At which pressure does the mean nearest-neighbour distance of ZrC (rock salt) reach 2.3104 Å, within 0.0030 Å? Calculations with PBE in CP2K 2026.2 should answer this. The available settings are 0, 5, 10, 15 and 20 GPa, and no others.

Run one is at 0 GPa and yields 2.3501 Å. The value so far is too high. Since pressure usually brings the atoms closer together, the next setting to try is 5 GPa. It gives 2.3337 Å. A straight line through the last two runs reaches the target at about 12.1 GPa. The nearest available setting is 10 GPa, which gives 2.3187 Å. Going by a straight line through the last two results, the target should be near 12.8 GPa. At 15 GPa, the nearest setting, we get 2.3049 Å. No setting meets the target. 10 GPa and 15 GPa are neighbours, and 2.3104 Å lies between their results, but neither is within the tolerance. The closest is 15 GPa, at 2.3049 Å. A straight line between the two reaches 2.3104 Å at about 13.0 GPa.

Here are the runs from this text, listed in order.

| pressure (GPa) | mean nearest-neighbour distance (Å) |
|---|---|
| 0 | 2.3501 |
| 5 | 2.3337 |
| 10 | 2.3187 |
| 15 | 2.3049 |